A crystal with a chosen heat capacity at 300 K among crystals of space group Pm-3m that contain phosphorus

Which of these 12 crystals of space group Pm-3m that contain phosphorus comes to a heat capacity at 300 K of 23.3 J/(K·mol of atoms), within 0.1 J/(K·mol of atoms)? Each is calculated in turn with PET-OMAD-S using UPET. The table lists the mean nearest-neighbour distance of every candidate, taken from earlier calculations.

```json
[
  {"candidate": "Zr4PN3", "mean nearest-neighbour distance (Å)": 2.380},
  {"candidate": "La4PS3", "mean nearest-neighbour distance (Å)": 2.929},
  {"candidate": "Sc4As3P", "mean nearest-neighbour distance (Å)": 2.687},
  {"candidate": "La4P3S", "mean nearest-neighbour distance (Å)": 2.977},
  {"candidate": "Sc4SbP3", "mean nearest-neighbour distance (Å)": 2.704},
  {"candidate": "Sc4Sb3P", "mean nearest-neighbour distance (Å)": 2.842},
  {"candidate": "La4As3P", "mean nearest-neighbour distance (Å)": 3.055},
  {"candidate": "Y4As3P", "mean nearest-neighbour distance (Å)": 2.859},
  {"candidate": "La4P3Te", "mean nearest-neighbour distance (Å)": 3.054},
  {"candidate": "Y4Sb3P", "mean nearest-neighbour distance (Å)": 3.000},
  {"candidate": "Sc4AsP3", "mean nearest-neighbour distance (Å)": 2.645},
  {"candidate": "La4P3Se", "mean nearest-neighbour distance (Å)": 3.002}
]
```

Among crystals of space group Pm-3m that contain phosphorus, a larger mean nearest-neighbour distance has mostly gone with a higher heat capacity at 300 K in earlier results, and the search uses this.

Starting with Y4As3P, we obtain a heat capacity at 300 K of 23.7 J/(K·mol of atoms). Since the value exceeds the target, Sc4Sb3P follows, with a smaller mean nearest-neighbour distance of 2.842 Å. It yields 24.2 J/(K·mol of atoms). Against the rule of thumb, Sc4Sb3P lies further from the target. Other factors than the mean nearest-neighbour distance play a part, and we go on. To lower the result, we choose Sc4As3P, whose mean nearest-neighbour distance of 2.687 Å is smaller. The calculation gives 23.3 J/(K·mol of atoms). The search stops here, since this crystal meets the requirement. It took three runs.